To find a crystal among 12 crystals of space group Cmmm whose degree of spin polarisation near the Fermi level equals 49 % within 2 %, we calculated the degree of spin polarisation near the Fermi level candidate by candidate using LAK in VASP 6.6.1. The crystal structures used in these calculations had been relaxed beforehand with PBEsol. The known values of the mean atomic mass for the candidates are collected in the following table.

| candidate | mean atomic mass (u) |
|---|---|
| Mn3Zn4Cu | 61.23 |
| Ni3Pt | 92.79 |
| HfMoO4 | 56.41 |
| Fe3Pd | 68.49 |
| Ni2PdPt | 104.72 |
| TiTaO4 | 48.80 |
| Co3Pd | 70.80 |
| AgRu | 104.47 |
| MnNi2Pt | 91.85 |
| VMnO4 | 28.31 |
| CrPbO4 | 53.87 |
| TaRuO4 | 57.67 |

Earlier results for crystals of space group Cmmm link a higher mean atomic mass to a lower degree of spin polarisation near the Fermi level in most cases, and this tendency served as a guide in choosing among them.

1. The search started with TiTaO4, whose degree of spin polarisation near the Fermi level comes out as 77 %.
2. As the value lies above the target, the search continued with Co3Pd, which has a higher mean atomic mass of 70.80 u and gives 65 %.
3. A straight line through the last two results puts the target at a mean atomic mass of about 100.13 u. Of those left, AgRu comes nearest (104.47 u), and it gives 22 %.
4. Going by a linear estimate through the last two results, the target lies at a mean atomic mass near 83.33 u. Among the remaining crystals, MnNi2Pt is closest with 91.85 u, and it gives 41 %.

The search does not yield a crystal with the desired properties. On the basis of the results already in hand and the rule that directed the choice of candidates, such a crystal would have a mean atomic mass from 70.80 u to 91.85 u, but none of the untried candidates lies in this range. The nearest approach to it came from MnNi2Pt, with 41 %.